### Searching among films with (311) faces for a wanted work function

Which of 9 films with (311) faces has a work function of 2.442 eV, within 0.070 eV? To find out, I calculated the work function for one candidate at a time. I used PBEsol in VASP 6.6.1.

The table below lists the mean nearest-neighbour distance of each candidate. These values come from earlier calculations.

| candidate | crystal structure | film | mean nearest-neighbour distance (Å) |
|---|---|---|---|
| AlAu2Ge3(311) | – | 8 Å, Al at the surface | 2.58 |
| Ag2Au5(311) | – | 9 Å, Ag at the surface | 2.80 |
| Sr(311) | bcc | 5.1 Å | 3.96 |
| Ni(311) | fcc | 11.5 Å | 2.40 |
| CoSi2(311) | fluorite | 4.8 Å | 2.26 |
| Au2Ge3Sn(311) | – | 8 Å, Sn at the surface | 2.61 |
| AuGe2(311) | – | 8 Å, Ge at the surface | 2.58 |
| Au5Pt2(311) | – | 9 Å, Pt at the surface | 2.73 |
| La(311) | fcc | 10.8 Å | 3.51 |

Among films with (311) faces, a larger mean nearest-neighbour distance mostly goes with a smaller work function. This is known from earlier results. It helps us choose the next candidate.

The search begins with La(311). Its work function is 3.002 eV.

The last result is above the target. So I looked for a larger mean nearest-neighbour distance. Sr(311) has a mean nearest-neighbour distance of 3.96 Å and gives 2.486 eV.

The target of 2.442 eV is met within the tolerance. The search over crystals took two runs.